**A search over the biaxial strain in the (0001) plane for a target volume per atom of Si3GeSnC3 (P3m1)**

The target is a volume per atom of 15.0 Å³ for Si3GeSnC3 (P3m1), with a tolerance of 0.1 Å³. The setting to be varied is the biaxial strain in the (0001) plane. All runs use GFN1-xTB in tblite. Runs are possible at -1.5, 0, +1.5 and +3 %, and at no other setting.

The first setting is 0 %. It gives 14.3 Å³. The current value is too low. We recall that stretching a crystal usually gives it more volume. This points to +1.5 % as the next setting, and the calculation gives 14.6 Å³.

On a linear estimate, the target lies at about +3.5 %. The nearest setting we can use is +3 %. There the value is 15.0 Å³. The target of 15.0 Å³ is thus met. The search required three runs.